Goal: among 9 crystals of space group C2, find one whose band gap is 1.171 eV within 0.100 eV. Calculations use PBE+D3 in CP2K, one crystal at a time. Geometries were taken from an earlier relaxation with PBEsol.

For all candidates, the mean atomic mass is known in advance:

```
candidate     mean atomic mass (u)
Si2Se3S                      54.19
Al3InHg2Se8                  87.77
In4CuAuSn4                  119.46
MgZn4CdSe6                   72.67
MgZn4CdO6                    41.19
Si3Ge3N8                     29.59
CdAu3P6                      88.92
Si2GeO6                      24.98
AlGaAg2Se2S2                 66.81
```

Earlier results show a trend for crystals of space group C2. A higher mean atomic mass usually comes with a smaller band gap. We choose candidates with this in mind.

We calculate CdAu3P6 first and get 0.000 eV. The value is below the target. We move to a lower mean atomic mass and try AlGaAg2Se2S2 (66.81 u), which gives 1.125 eV. This is the crystal we wanted. We stop here.